The question is which of 9 crystals of space group Pnnm has a mean nearest-neighbour distance of 1.733 Å, to within 0.030 Å. To answer it, we calculate the mean nearest-neighbour distance candidate by candidate, using PBEsol in ABINIT 10.8.3.

For every candidate, the mean atomic mass is known in advance:

```
candidate,mean atomic mass (u)
SiC,20.05
TaS2,81.69
AlH3,7.50
CoTe2,104.71
RuS2,55.06
W2C,126.56
CoSe2,72.29
PtS2,86.40
IrS2,85.45
```

To choose well, we use what earlier results show for crystals of space group Pnnm, namely that a higher mean atomic mass mostly comes with a larger mean nearest-neighbour distance. For CoSe2, the first one we try, the mean nearest-neighbour distance is 2.357 Å. Too high. So we look for a lower mean atomic mass and choose AlH3, at 7.50 u. Its result is 1.713 Å. This crystal meets the target of 1.733 Å, so no more candidates need to be checked. In total the search took two runs.